Calculations with PBEsol in VASP are used to locate the biaxial strain in the (001) plane at which the mean nearest-neighbour distance of Na4BrCl3 (Pm-3m) equals 2.8088 Å to within 0.0020 Å. Runs are available only at 0, +1.5, +3 and +4.5 %.

The first run, at 0 %, gives 2.8414 Å. The first result, obtained at the outermost setting, exceeds the target. All remaining settings therefore lie in one direction, and the next run, with +3 %, gives 2.8097 Å. The value falls inside the tolerance, and the search ends here.